Screening films that contain germanium by ionisation energy

The aim is to find, among 9 films that contain germanium, a crystal whose ionisation energy comes to 4.699 eV within 0.020 eV. The ionisation energy of one candidate at a time is calculated with LDA in VASP 6.6.1. Structural relaxation was done in a separate, earlier step with PBEsol, and the values here were computed on the resulting structures.

The table below shows the band gap of every candidate, as known from earlier calculations.

| candidate | crystal structure | film | band gap (eV) |
|---|---|---|---|
| SiGe(11-20) | P3m1 | 7.9 Å, H-capped | 1.13 |
| GeSn2C(100) | Pmn2_1 | 3.9 Å | 0.76 |
| SiGe2Sn(11-20) | R3m | 4.1 Å, H-capped | 1.77 |
| GePbSeS(010) | Pmn2_1 | 11.5 Å | 0.61 |
| SiGe3(10-11) | R-3m | 10.3 Å, H-capped | 0.83 |
| Si5Ge(100) | Imm2 | 5.8 Å, H-capped | 1.36 |
| Ge2TeS(010) | Cm | 8.0 Å | 0.71 |
| Ge2SnSe3(010) | Cm | 8.0 Å | 0.73 |
| Si3GeO8(010) | Immm | 9.0 Å | 3.00 |

For films that contain germanium, earlier results show that the band gap and the ionisation energy mostly rise together, with a larger band gap usually meaning a higher ionisation energy. This pattern guided which candidates were tried.

For SiGe3(10-11), the first crystal tried, the result is 4.659 eV. The value falls short, so SiGe(11-20) is calculated next, as its band gap of 1.13 eV is larger. This gives 4.705 eV. With this the search ended, since this crystal meets the target of 4.699 eV, after two runs in total.